At what biaxial strain in the (001) plane does the strain normal to the plane of Al8CuRuMo2 (Pmm2) reach 0.460 %, within 0.090 %? To be settled by PET-OMAD-S calculations in UPET 0.3.1. The available settings are -2, -1, +1 and +2 %. No runs are possible between or beyond them.

Began at +2 % and got -0.872 %. The result is too low, and a crystal that is stretched in a plane usually gets thinner across it. Moved to +1 % accordingly, which gives -0.428 %. From a linear estimate the target lies at about -1.0 %. The run at -1 %, as near as is available, gives 0.435 %. This is close enough to 0.460 %, so the search ends here, after three runs.